Calculations with PET-MAD-S 1.6 in UPET 0.3.1 serve to find the strain along [001] under uniaxial stress that brings the uniaxial stress of InSb (Pmna) to 0.868 GPa, to within 0.200 GPa. Calculations are available only at -3, -1.5, +1.5 and +3 %, so the answer must be chosen from these settings.

In the first run, at -1.5 %, the value obtained is -1.137 GPa. Because more stretching needs more tensile stress, a value that is too low calls for a move to +1.5 %. That setting gives 0.830 GPa. The target of 0.868 GPa is thereby reached within the tolerance, after two runs in total.